Which of these 10 crystals of two elements has a Young's modulus of 317 GPa, within 6 GPa? We find out by calculating Young's modulus for one candidate after another with r2SCAN in the unnamed code. Earlier calculations give us the mean nearest-neighbour distance for each candidate, listed here:

```
candidate	mean nearest-neighbour distance (Å)
Nb3Ni (Pm-3n)	2.610
NbP (rock salt)	2.533
Si11Sn (R3)	2.370
AlCu3 (Cu3Au type)	2.575
InMo (CsCl type)	2.850
Si7Ge (Pm)	2.357
BaGa2 (P4/nmm)	2.946
GaPd (CsCl type)	2.665
MoO3 (ReO3 type)	1.895
NbN (wurtzite)	1.973
```

For crystals of two elements, a larger mean nearest-neighbour distance has mostly gone with a lower Young's modulus in earlier results, so that's a useful guide here. We begin with NbN and get a Young's modulus of 147 GPa. Since the result is below the target, we pick MoO3 with its smaller mean nearest-neighbour distance of 1.895 Å. That gives 314 GPa. This crystal fits, and the search ends after two runs.